Crystals of space group Imm2 that contain copper: screening by Debye temperature

Target: a Debye temperature of 219.05 K (within 9.00 K) among 10 crystals of space group Imm2 that contain copper. Candidates are calculated one at a time with PET-OMat-S using UPET 0.3.1. The following values of volume per atom come from earlier calculations on the candidates.

| candidate | volume per atom (Å³) |
|---|---|
| AlCo2Cu2 | 11.78 |
| AlNiCu | 12.07 |
| CoCuAg | 13.64 |
| VNiCu | 11.78 |
| TiAl2Cu | 15.13 |
| NiCuRh | 12.39 |
| LaZnCu | 21.30 |
| YZnCu | 18.95 |
| Al2CuAg | 15.20 |
| CoNiCu2 | 11.28 |

Earlier results for crystals of space group Imm2 that contain copper show that those with a larger volume per atom mostly have a lower Debye temperature. This trend guides the choice of candidates, and it applies only to crystals of space group Imm2 that contain copper. Starting with TiAl2Cu, the calculated Debye temperature is 445.45 K. The result exceeds the target. Next is LaZnCu, whose volume per atom is larger at 21.30 Å³, and it gives 181.08 K. Too low: the search moves to a smaller volume per atom, choosing YZnCu (18.95 Å³). The result is 220.83 K. With this result the crystal meets the target of 219.05 K, after three runs in all.